### Selecting from crystals of four elements by longitudinal speed of sound

The question is which of 16 crystals of four elements has a longitudinal speed of sound of 5.636 km/s to within 0.200 km/s. The longitudinal speed of sound is obtained candidate by candidate from MACE-MPA-0 calculations in MACE 0.3.16. The following table gives the volume per atom of every candidate, as found in earlier calculations.

```
candidate    structure  volume per atom (Å³)
LiNdSO          P4/nmm                  16.9
Ca4SeS3O12          Pm                  14.5
CoNiPtRu          Pmmm                  13.0
Rb3KSeS4           R3m                  35.1
Cd4Te2SeS         Pmm2                  32.2
YSc2Al2Sb5         R3m                  25.7
Zr3Hf2VN6           C2                  11.6
Zr3HfSi4O4        I4mm                  13.3
Fe5CoNi2B8          Pm                   7.8
Ta3NbAl4O16       Immm                  10.6
YSc3In2N6         Pmmm                  12.6
Hf2TeSO2          P2_1                  16.8
AlGaInSb3           Cm                  31.8
ScGaIn2O6           R3                  12.0
In4SbAs2P          I-4                  30.3
La2TlCdAg4      P4/mmm                  24.6
```

Within crystals of four elements, those with a larger volume per atom have in earlier results mostly shown a lower longitudinal speed of sound, so the volume per atom serves as a guide when choosing among the candidates. Beginning with Zr3Hf2VN6, we find a longitudinal speed of sound of 6.665 km/s. The result is too high, so we pick LiNdSO, which has a larger volume per atom of 16.9 Å³. Its calculation gives 5.236 km/s. The linear estimate from the last two results is a volume per atom of roughly 15.4 Å³. Among those left, Ca4SeS3O12, at 14.5 Å³, is nearest, and its calculation gives 5.701 km/s. We have therefore found the crystal in question and can stop here.